**Biaxial strain in the (0001) plane as a means of setting the maximum zone-centre phonon frequency without LO shift of GaInS2 (P-6m2)**

The aim is to identify the biaxial strain in the (0001) plane for which GaInS2 (P-6m2) exhibits a maximum zone-centre phonon frequency without LO shift of 320.5 cm⁻¹ within 2.0 cm⁻¹. The calculations employ PBE+D3(BJ) as implemented in GPAW. In the present work, only the settings 0, +1.5, +3 and +4.5 % were accessible to calculation.

The search starts at 0 % and returns 342.7 cm⁻¹.

A result that is too high at the outermost setting leaves only one direction open. The subsequent run therefore used +3 %, for which the value was 320.3 cm⁻¹.

This value lies within the tolerance, and the search therefore ends after two runs.